**Mg3Zn2O5 (R-3m): strain along [0001] under uniaxial stress required for a given volume per atom**

For Mg3Zn2O5 (R-3m), the volume per atom is to be brought to 9.711 Å³, within 0.020 Å³, by choice of strain along [0001] under uniaxial stress. Each run is a calculation with SevenNet-l3i5 in SevenNet. Only the following settings are available for calculation: -3, -1.5, 0, +1.5 and +3 %.

The first run, at 0 %, gives 9.858 Å³. The value so far is too high. Since stretching a crystal usually gives it more volume, the next run uses -1.5 %. It gives 9.780 Å³.

A line through the last two points meets the target at about -2.8 %. The run at -3 %, the nearest setting, yields 9.703 Å³. The result lies within the tolerance, and the search stops here, after three runs.